The task was to find the biaxial strain in the (001) plane at which the band gap of AgIO4 (I-42m) reached 1.802 eV, within 0.010 eV. This was answered with calculations using HSE06@PBE in GPAW 26.7.0. Before these calculations, the structures were relaxed with PBE+D3(BJ). Runs were limited to 0, +0.8, +1.6 and +2.4 %, and the answer was sought among these settings only.

At 0 %, the first calculation gave 1.671 eV. The opening run sat at one end of the range of settings, and its result was too low. That left settings on one side only, and the run at +1.6 % that followed gave 1.803 eV. This was close enough to the target, and we stopped the search at that point.